To find where the mean nearest-neighbour distance of HfPtSe3S (single layer) comes to 2.5188 Å, within 0.0006 Å, we vary the biaxial strain in its plane and calculate each setting with MACE-MPA-0+D3(BJ) in MACE 0.3.16. Each candidate setting must come from this list: 0, +1, +2 and +3 %.

At 0 %, the calculation returns 2.5152 Å. So far the result is too low, and physics points the way: stretching a crystal usually moves its atoms apart. The search therefore tries +1 % and obtains 2.5190 Å. That is within the tolerance, so the search stops here. If we interpolate between the runs, the setting for exactly 2.5188 Å is about +0.95 %.